### Finding the share of N replaced by P that sets the transverse speed of sound of AlN (zinc blende)

At which share of N replaced by P does the transverse speed of sound of AlN (zinc blende) reach 6.102 km/s, within 0.080 km/s? Calculations with PBEsol in VASP answer this. Only the values 0, 25, 50, 75 and 100 % can be sampled in the calculations.

The search begins at 50 %, which gives 4.630 km/s.

The value is too low. A second run, at 0 %, is needed to see which way to go. It gives 6.072 km/s.

The result is within the tolerance, so the search stops. In total we made two runs.